## Matching the band gap of GeO2 (rutile) to a goal through the thickness of a film with (100) faces

At what thickness of a film with (100) faces does the band gap of GeO2 (rutile) come to 2.387 eV, within 0.020 eV? Calculations with LDA in GPAW answer this. The available settings are limited to 4.4, 6.6, 8.8 and 11 Å.

We start at 4.4 Å and get 2.611 eV.

The value from the first run, made at one end of the range of settings, is too high. The remaining candidates all lie on one side of it. Taking 8.8 Å next, we get 2.294 eV.

Between 4.4 Å and 8.8 Å the value passes the target. Trying 6.6 Å, inside that range, we get 2.399 eV.

This lies within the tolerance around the target of 2.387 eV, and the search stops after three runs.

All the runs from this section are collected in the following table, in the order in which they were done.

| thickness (Å) | band gap (eV) |
|---|---|
| 4.4 | 2.611 |
| 8.8 | 2.294 |
| 6.6 | 2.399 |